### Target formation energy for AlIn3As4 (P-43m), varying the share of As replaced by Sb

Goal: find the share of As replaced by Sb at which the formation energy of AlIn3As4 (P-43m) reaches -0.1049 eV/atom, within 0.0080 eV/atom. Calculations with PBEsol in VASP answer this. Runs are possible only at 0, 25, 50, 75 and 100 %.

A first calculation at 50 % yields -0.1382 eV/atom. The result lies below the target, so a second run at 75 % is needed to find the direction. It gives -0.1031 eV/atom. This is within the tolerance, so the search ends. Exactly -0.1049 eV/atom would need about 73.7 %, interpolated between the runs.